# Locating the share of S replaced by Se at which LiSbS2 (P2_1/m) reached the desired formation energy

The question was at which share of S replaced by Se the formation energy of LiSbS2 (P2_1/m) would reach -0.7092 eV/atom, within 0.0030 eV/atom. Calculations with r2SCAN in the unnamed code were used to answer it. No settings other than 0, 25, 50, 75 and 100 % could be used for the runs.

At 25 %, the first calculation yielded -0.7440 eV/atom.

As the result lay below the target and the direction was not yet known, a second run was made at 75 %. This gave -0.7078 eV/atom.

This lay within the tolerance of the target, and the search ended there after two runs.

By interpolation between the runs, exactly -0.7092 eV/atom corresponded to about 73.1 %.